This section determines the share of Pt replaced by Pd at which Ni3Pt3SiGe2 (Pm) has a formation energy of -0.499 eV/atom, to within 0.002 eV/atom, using PBEsol calculations in GPAW. Only a fixed set of settings could be run, namely 0, 33.3, 66.7 and 100 %.

My first calculation was made at 100 % and gave -0.505 eV/atom.

At the extreme setting used first, the result came out too low. This left settings on one side only, and the following run, at 33.3 %, gave -0.486 eV/atom.

The last two runs, joined by a straight line, point to about 79 %. I therefore calculated at 66.7 % and obtained -0.500 eV/atom.

This falls within the tolerance, and the search was complete.

For reference, every run mentioned in this article appears in the table below, in the sequence in which it was made.

```
share replaced (%)  formation energy (eV/atom)
100                                     -0.505
33.3                                    -0.486
66.7                                    -0.500
```